Finding the thickness of a hydrogen-capped film with (11-20) faces that gives Si3Ge (R3m) a chosen band gap

Which thickness of a hydrogen-capped film with (11-20) faces gives Si3Ge (R3m) a band gap of 2.366 eV? The tolerance is 0.070 eV. Runs with r2SCAN+rVV10 in the unnamed plane-wave code settle this. Only the settings 3.9, 7.8, 11.6 and 15.5 Å are available for runs.

At 7.8 Å the result is 1.391 eV. The value is too low. One run gives no direction. The second run, at 15.5 Å, yields 1.002 eV. The search went the wrong way. Going to the other side, at 3.9 Å, gives 2.376 eV. The result at 3.9 Å is 2.376 eV. This satisfies the target of 2.366 eV. The search took three runs.